For Co2Ni2Pt (R3m), we search for the biaxial strain in the (0001) plane that brings the volume per atom to 11.79 Å³, allowing a deviation of 0.03 Å³. All runs use PBEsol in VASP. Only the following settings are available for runs: -1.2, 0, +1.2 and +2.4 %.

We begin at -1.2 % and obtain 11.43 Å³. Because stretching a crystal usually gives it more volume, a result that is too low points toward +1.2 %. Running at +1.2 %, we obtain 11.81 Å³. Since this is within the tolerance, the search is finished after two runs. For the exact value of 11.79 Å³, interpolation between the runs gives a setting of about +1.07 %.